Setting the volume per atom of Ga2In4As5P (C2) by biaxial strain in the (001) plane

Target: a volume per atom of 27.319 Å³ for Ga2In4As5P (C2), within 0.030 Å³. Setting: biaxial strain in the (001) plane. Method: SevenNet-0 in SevenNet 0.13.0. Runs can be done only at -0.75, 0, +0.75 and +1.5 %, and at no other settings.

The search opens with a run at 0 %. The result is 26.967 Å³. The current value is too low. It is known that stretching a crystal usually gives it more volume, so +1.5 % is the sensible next setting. It gives 27.338 Å³. This result is within tolerance, and the search is done. For exactly 27.319 Å³, interpolating between the runs gives a setting of about +1.423 %.